Among 11 films with (11-20) faces, we look for one whose ionisation energy comes to 6.257 eV, allowing 0.200 eV either way. We calculate the ionisation energy with WC in SIESTA 5.4.2, one crystal at a time.

The following table gives one value per candidate: its band gap, as found in earlier calculations.

| candidate | crystal structure | film | band gap (eV) |
|---|---|---|---|
| BaAgAs(11-20) | P6_3/mmc | 4.6 Å | 1.0 |
| ZnSnTeC(11-20) | R3m | 7.6 Å | 0.6 |
| In2PN(11-20) | P3m1 | 5.8 Å | 0.7 |
| LuF3(11-20) | P-3m1 | 7.7 Å | 6.6 |
| CsBiF6(11-20) | – | 8 Å, F at the surface | 2.6 |
| Si7C(11-20) | P3m1 | 9.1 Å | 0.4 |
| Bi(11-20) | R-3m | 6.9 Å | 0.3 |
| Sn2SbCl(11-20) | R-3m | 4.5 Å | 0.2 |
| CsBiBrF5(11-20) | – | 8 Å, Br at the surface | 1.3 |
| Mg2Zn2SeS3(11-20) | P3m1 | 7.9 Å | 2.9 |
| Li2ZnCdP2(11-20) | R3m | 4.2 Å | 1.6 |

Earlier calculations on films with (11-20) faces show a trend that guides our choice: crystals of this kind with a larger band gap mostly have a higher ionisation energy. First we take BaAgAs(11-20), for which the ionisation energy is 3.167 eV. Too low. So the next pick has a larger band gap. Mg2Zn2SeS3(11-20), with 2.9 eV, gives 6.118 eV. That is within the tolerance, which means we have found the crystal we wanted.